Calculations with PET-OMat-S in UPET were used to determine the pressure at which the minimum optical phonon frequency of IrSn2 (fluorite) reaches 138 cm⁻¹, within 1 cm⁻¹. No settings other than 0, 1, 2 and 3 GPa were considered in the calculations.

The search is started at 0 GPa, where 135 cm⁻¹ is obtained.

A value that was too low was obtained in the first run, which used one of the two extreme settings. The remaining candidates all lay on one side, and 1 GPa was taken next. The result was 138 cm⁻¹.

This value lies within the tolerance, so the search was concluded after two runs.